Among 11 crystals that contain hafnium, we look for one with a density of 7.6 g/cm³, within 0.3 g/cm³. The density is calculated with MACE-MPA-0 in MACE for one candidate after another. For every candidate the mean atomic mass is known beforehand, and we list it below.

| candidate | structure | mean atomic mass (u) |
|---|---|---|
| Sr2HfTiO6 | Pmm2 | 50 |
| ZrHfSn2O8 | P-4m2 | 53 |
| HfMo2N3 | P-3m1 | 69 |
| HfTi2GeO8 | Pmm2 | 40 |
| HfGeO4 | P6_3mc | 53 |
| Zr3HfSi4 | Pm | 71 |
| HfTiO4 | P4/nbm | 48 |
| ZrHfTaN3 | I4mm | 82 |
| Hf6GaPb | Pm-3 | 168 |
| HfSiSnC | Pmm2 | 84 |
| HfWTe2Se2 | P2/m | 129 |

We let earlier results for crystals that contain hafnium guide the choice. In those, a higher mean atomic mass mostly came with a higher density.

1. Our first candidate, HfTi2GeO8, has a density of 5.4 g/cm³.
2. Too low, then, and so the next candidate should have a higher mean atomic mass. We take Zr3HfSi4 (71 u) and find 6.7 g/cm³.
3. A straight line through the last two results puts the target at a mean atomic mass of about 92 u. Among the crystals left, HfSiSnC comes nearest, with 84 u, and it gives 7.8 g/cm³.

The search is finished, since this crystal comes close enough to 7.6 g/cm³. It took three runs.